### The volume per atom of Ni2WMo (Pmm2) as a function of biaxial strain in the (100) plane

The aim was to find the biaxial strain in the (100) plane at which the volume per atom of Ni2WMo (Pmm2) came to 12.95 Å³, within 0.02 Å³. The runs used PBEsol in VASP 6.6.1. Only a fixed set of settings was available for the simulations: -0.8, 0, +0.8 and +1.6 %.

At 0 %, the starting point, the result was 12.82 Å³. With the current value too low, the search drew on a basic fact: stretching a crystal usually gives it more volume. Following it, the next run was made at +1.6 % and gave 13.08 Å³. Drawing a straight line through the two latest results suggested about +0.80 %. The nearest setting, +0.8 %, gave 12.95 Å³. This matched 12.95 Å³ closely enough, and the search was complete.